The target is a transverse speed of sound of 2.03 km/s for Ag (fcc), with a tolerance of 0.02 km/s. The setting varied is share of Ag replaced by Pd, and each point is calculated with EAM in LAMMPS 22 Jul 2025. Calculations are available only at 0, 25, 50, 75 and 100 %.

Starting from 75 % gives 1.92 km/s.

The value is below the target. To see the direction of change, the next run is at 25 %, which gives 1.83 km/s.

Since the value moved away from the target, the search turns to the other side, at 100 %, which gives 2.03 km/s.

That matches the target of 2.03 km/s within the tolerance, and the search stops here.